# Adjusting pressure to set the band gap of CaGeH2O4 (I-42d)

Calculations with HSE06@PBE in GPAW 26.7.0 were used to find the pressure at which the band gap of CaGeH2O4 (I-42d) came to 6.20 eV, to within 0.02 eV. Before these calculations, all structures had been relaxed with r2SCAN. Runs were available for 0, 3, 6 and 9 GPa, and only for these.

The search began at 3 GPa, which gave 6.33 eV. Since the result was too high and a single run gave no direction, a second run followed at 9 GPa. The result was 6.56 eV. The straight line through the last two points crossed the target at about -0.4 GPa. At 0 GPa, the nearest setting, the result was 6.20 eV. This lay close enough to 6.20 eV, and the search was ended after three runs.